Finding the biaxial strain in the (0001) plane that gives Sc2InN3 (P-3m1) a chosen volume per atom

We want the biaxial strain in the (0001) plane that brings the volume per atom of Sc2InN3 (P-3m1) to 11.70 Å³, to within 0.04 Å³. Calculations with PBE in GPAW 26.7.0 are used to find it. Only the settings -2.4, -1.2, 0, +1.2 and +2.4 % can be used for runs.

A first run at 0 % yields 11.94 Å³. The next run uses -1.2 %. It was chosen because the value so far is too high and because stretching a crystal usually gives it more volume. The result is 11.72 Å³. With that, the target is reached within the tolerance and the workflow stops.